Among 8 crystals of space group Fm-3m, the one with an elastic constant C12 of 119.11 GPa is to be found, to within 6.00 GPa. The candidates are calculated one at a time in UPET with PET-OMat-S.

From earlier calculations, the formation energy is already available for every candidate. These values are shown below.

\begin{tabular}{lr}
\hline
candidate & formation energy (eV/atom) \\
\hline
Au7Pt & -0.007 \\
Na6MnCl8 & -1.833 \\
NiW3 & 0.262 \\
GaCu7 & -0.054 \\
Cs2CuPbBr6 & -1.234 \\
Mo3Te & 0.477 \\
Cu7Ge & 0.003 \\
InPb3 & 0.007 \\
\hline
\end{tabular}

Among crystals of space group Fm-3m, a higher formation energy has mostly been found together with a higher elastic constant C12 in earlier results. The search is guided by this rule. First, Na6MnCl8 is calculated, and a value of 11.87 GPa is found. This result is too low, so a crystal with a higher formation energy is chosen next: Cs2CuPbBr6, whose formation energy is −1.234 eV/atom. It gives 20.93 GPa. A higher formation energy should bring the value up, so Au7Pt is chosen, with −0.007 eV/atom. Its result is 144.74 GPa. From the last two results, a straight line suggests a formation energy of about −0.261 eV/atom. The candidate closest to this is GaCu7, with −0.054 eV/atom, and a value of 117.96 GPa is found. This crystal is therefore the one that was looked for, and the search is complete.